Selection of a crystal with a given minimum direct gap from crystals of space group P-3m1

For 11 crystals of space group P-3m1, the minimum direct gap is computed one by one with optB88-vdW using SIESTA, until a value of 1.21 eV within 0.10 eV is found. In the following table, the volume per atom known from earlier calculations is shown for each candidate.

```
candidate  volume per atom (Å³)
Y2InN3                     14.2
HfSeS                      24.2
Sc2InN3                    12.1
La2O3                      16.6
Lu2O3                      13.0
Sc2O3                      11.2
CdZnS2                     21.9
Y2O3                       13.7
YScAl2O6                   11.3
LaScAl2O6                  12.2
ZnCdSe2                    25.3
```

Among crystals of space group P-3m1, those with a larger volume per atom have mostly been found to have a smaller minimum direct gap. The choice is guided accordingly. The first crystal calculated is La2O3, with a minimum direct gap of 3.97 eV. The value exceeds the target. Next, ZnCdSe2 is chosen for its larger volume per atom (25.3 Å³), and 0.86 eV is obtained. A straight line through the last two results puts the target at a volume per atom of about 24.3 Å³. Of the remaining candidates, HfSeS comes nearest (24.2 Å³) and gives 1.08 eV. The value falls short of the target. Next, CdZnS2 is chosen for its smaller volume per atom (21.9 Å³), and 1.23 eV is obtained. The crystal looked for is thus identified, its result matching the target of 1.21 eV.